The question was at which biaxial strain in the (001) plane the volume per atom of AlCo (CsCl type) came to 11.56 Å³, within 0.03 Å³. This was answered by PBE calculations in GPAW. Runs were possible only at -2, -1, 0, +1 and +2 %.

A first calculation at 0 % gave 11.66 Å³. Since the value was too high and stretching a crystal usually gives it more volume, the setting was moved to -1 %. That run gave 11.54 Å³.

This result was close enough to the target of 11.56 Å³, within the tolerance, and the search was finished. An interpolation between the runs put the exact value of 11.56 Å³ at about -0.83 %.